The aim is to find the biaxial strain in the (001) plane at which the basal-plane product of resistivity and mean free path of TaC (rock salt) reaches 6.70 ×10⁻¹⁶ Ω m², within 0.02 ×10⁻¹⁶ Ω m². This is determined from PBEsol calculations in the unnamed code. The available settings are limited to -1.6, -0.8, +0.8 and +1.6 %.

The initial run is at -0.8 %. It gives 6.77 ×10⁻¹⁶ Ω m². The value is too high. A single run gives no direction, so a second run follows at +1.6 %, giving 7.06 ×10⁻¹⁶ Ω m². The linear estimate from the last two runs is about -1.38 %. The closest setting that can be run is -1.6 %, and it gives 6.70 ×10⁻¹⁶ Ω m². This is within the tolerance, and the search ends here.